At which thickness of a film with (11-20) faces does the mean nearest-neighbour distance of Cd4Te2SeS (R3m) reach 2.6225 Å, within 0.0005 Å? We answer this with PBEsol calculations in VASP 6.6.1. We can run the calculation only at 4.4, 6.6, 8.8 and 11 Å.

The search opens with a run at 11 Å. It yields 2.6296 Å. With the first run at the outermost setting and its value too high, all remaining settings lie on a single side. The calculation therefore continues with 6.6 Å, which yields 2.6209 Å. The runs at 6.6 Å and 11 Å lie on either side of the target, so 8.8 Å, between them, comes next. It returns 2.6222 Å. At 8.8 Å the result, 2.6222 Å, matches 2.6225 Å within the tolerance. This ends the search.